Crystals that contain sodium: selection by maximum zone-centre phonon frequency without LO shift

Which of 15 crystals that contain sodium has a maximum zone-centre phonon frequency without LO shift of 133 cm⁻¹, within 20 cm⁻¹? Candidates are run in turn with PBE in VASP. The candidates and their mean nearest-neighbour distances, as obtained in earlier calculations, are listed here.

| candidate | mean nearest-neighbour distance (Å) |
|---|---|
| NaSb (Fd-3m) | 3.322 |
| NaAuTe (P4/nmm) | 3.023 |
| Cs2NaLuCl6 (Fm-3m) | 2.867 |
| Na2PbPN (P4/mmm) | 2.503 |
| NaAg3Cl4 (P-43m) | 2.629 |
| Na2CaIN (P4/mmm) | 2.629 |
| NaLiSiH6 (F-43m) | 1.740 |
| NaAu2 (cubic Laves) | 2.967 |
| K2NaFeF6 (Fm-3m) | 2.200 |
| NaCaLaCl6 (P312) | 2.797 |
| NaAu3Se2 (P-3m1) | 2.675 |
| Na2HCl (R-3m) | 2.623 |
| Na2CdSn (P6_3/mmc) | 3.142 |
| Na2Se (antifluorite) | 2.961 |
| NaLiTa2O4 (P-3m1) | 2.174 |

For crystals that contain sodium, earlier results link a larger mean nearest-neighbour distance to a mostly lower maximum zone-centre phonon frequency without LO shift. The next candidate is chosen on that basis. Run 1: NaCaLaCl6, 252 cm⁻¹. Above target. The next candidate, Cs2NaLuCl6, has a larger mean nearest-neighbour distance of 2.867 Å and returns 275 cm⁻¹. Against the rule of thumb, the result for Cs2NaLuCl6 increased the distance to the target. Mean nearest-neighbour distance does not account for everything, so further candidates are calculated. Since the result is above target, NaAuTe is chosen for its larger mean nearest-neighbour distance of 3.023 Å. It gives 144 cm⁻¹. This is the crystal that was looked for, and the search ends.